### Selecting one of the crystals that contain tungsten by its density

The target is a density of 11.82 g/cm³ with a tolerance of 0.30 g/cm³, among 11 crystals that contain tungsten. Calculations use PET-OMAD-S in UPET 0.3.1, one candidate at a time.

Known values of mean atomic mass for all candidates:

```
candidate         mean atomic mass (u)
HfW3C4 (P-43m)                   97.26
MgZn3W4N8 (C2/m)                 66.74
HfTiW2O8 (Pmmm)                  60.17
NbWMo2 (P2/m)                   117.16
Ta3V2WC6 (P-6)                   75.05
VWO5 (I4mm)                      44.97
CuWO4 (P-1)                      51.90
TaAl6W (C2/m)                    65.84
TaW2 (I4/mmm)                   182.88
W2SiC (P-6m2)                   101.94
W2GeSn3 (Cm)                    132.74
```

Among crystals that contain tungsten, a higher mean atomic mass has mostly gone with a higher density in earlier results, and the search uses this. W2SiC is calculated first and gives 13.71 g/cm³. Since the value exceeds the target, we pick Ta3V2WC6, with a lower mean atomic mass of 75.05 u. Its result is 11.47 g/cm³. To raise the value, the next choice has a higher mean atomic mass: HfW3C4, with 97.26 u, giving 12.15 g/cm³. The search is complete without a hit. Its guiding rule, applied to the results, places the mean atomic mass of the wanted crystal between 75.05 u and 97.26 u. All untried candidates fall outside this window. The closest value, 12.15 g/cm³, was found for HfW3C4.